We ask at which biaxial strain in the (100) plane the minimum direct gap of NbGaPb2O6 (P4/mmm) reaches 1.315 eV, within 0.007 eV. revPBE calculations in Quantum ESPRESSO answer this. We used structures relaxed with PBEsol. Calculations are available only at -0.5, 0, +0.5 and +1 %.

We start at 0 %. This gives 1.229 eV. Too low so far. With one run, the way is unclear. We test -0.5 %, which gives 1.182 eV. A straight line through the last two points meets the target near +0.91 %. We take +1 %, the nearest setting, which gives 1.318 eV. This value is close enough to 1.315 eV. The search is complete after three runs.